At which strain along [001] under uniaxial stress does the minimum direct gap of MgSiO3 (C2/c) reach 4.74 eV, within 0.01 eV? We answer this with PBE calculations in GPAW. Runs are possible only at -2, -1, 0, +1 and +2 %, so the answer is limited to these settings.

The first run, at 0 %, gives 4.69 eV. This is too low, and one run does not show which way to go. A second run at +1 % gives 4.66 eV. From the last two runs, a linear estimate gives −1.7 %. At −2 %, the closest available setting, the result is 4.74 eV. Three runs were needed. The final run at −2 % gives 4.74 eV, which meets the target.